### Finding the pressure that gives AlB7N8 (Cm) the wanted lattice parameter a

This part concerns AlB7N8 (Cm). Using PET-OMat-S+D3(BJ) calculations in UPET, I search for the pressure at which its lattice parameter a is 13.1541 Å, give or take 0.0800 Å. My runs are restricted to 0, 1, 2 and 4 GPa.

At 0 GPa I get 13.8511 Å. The value so far was too high. Since pressure usually shortens the lattice parameters, I moved to 1 GPa, on the side this points to, and obtained 13.1260 Å. This meets the target within the tolerance, so I concluded the search after two runs. From interpolation between the runs, I put the exact point for 13.1541 Å at about 0.96 GPa.